### Among crystals of three elements, one crystal with the wanted maximum zone-centre phonon frequency without LO shift

This search covers 12 crystals of three elements. The target is a maximum zone-centre phonon frequency without LO shift of 190.7 cm⁻¹, within 30.0 cm⁻¹, calculated with PET-MAD-S 1.6 in UPET for one candidate at a time. From earlier calculations, the candidates have the following values of bulk modulus.

\begin{tabular}{lr}
\hline
candidate & bulk modulus (GPa) \\
\hline
HfTiH4 (R-3m) & 127 \\
Al3SbAs2 (P2/m) & 77 \\
W3GeO8 (Pmmm) & 267 \\
BaLi4P2 (I4\_1/amd) & 29 \\
LiBiBr6 (R-3) & 14 \\
BaSrSn6 (Fm-3m) & 41 \\
ZrPdPb2 (P4/nmm) & 71 \\
Ga5In3C6 (Pm) & 109 \\
InAu2Sb3 (Imm2) & 61 \\
ReWS6 (P4/mmm) & 135 \\
NbMo3N4 (P2/m) & 288 \\
TaNb2P3 (Cm) & 173 \\
\hline
\end{tabular}

Within crystals of three elements, earlier data show that crystals with a higher bulk modulus mostly also have a higher maximum zone-centre phonon frequency without LO shift. This is used to direct the search. For the first candidate, BaSrSn6, the maximum zone-centre phonon frequency without LO shift is found to be 142.8 cm⁻¹. This is too low, so a crystal with a higher bulk modulus is taken next: InAu2Sb3, whose bulk modulus is 61 GPa. It gives 171.7 cm⁻¹. With the target at 190.7 cm⁻¹, this result is close enough, and the search concludes with this crystal.